**Search over pressure for a chosen volume per atom of SrSnO3 (I4/mcm)**

At which pressure does the volume per atom of SrSnO3 (I4/mcm) come to 13.25 Å³, within 0.02 Å³? Calculations with rigid-ion Morse in LAMMPS 22 Jul 2025 answer this. Results are available for 0, 1.5, 3 and 6 GPa, and nowhere in between.

A first calculation at 0 GPa yields 13.38 Å³. The value so far is too high. Since pressure lowers the volume per atom, the next run uses 3 GPa, which gives 13.13 Å³. A linear estimate from the previous two runs gives about 1.6 GPa. Next comes 1.5 GPa, the nearest available setting, with 13.25 Å³. With the target of 13.25 Å³ met within the tolerance, the search ends.